Goal: find the pressure at which CsKICl (P4/mmm) has a minimum direct gap of 4.963 eV, within 0.008 eV. We use HSE06@PBE calculations in GPAW. The structures used here come from an earlier relaxation with PBEsol. The data set covers 0, 0.5, 1 and 2 GPa and no other settings.

The search begins at 0 GPa, with a result of 4.941 eV.

At the end setting of the first run, the value was too low. So the search can only move one way. 1 GPa comes next, with a result of 5.011 eV.

Drawing a straight line through the last two results puts the target near 0.31 GPa. The closest setting we can use is 0.5 GPa. The result is 4.980 eV.

The search ends without a match. The target, 4.963 eV, falls between the results for 0 GPa and 0.5 GPa. These are neighbouring settings, but neither is close enough. 0.5 GPa comes closest, at 4.980 eV. Linear interpolation puts the target near 0.28 GPa.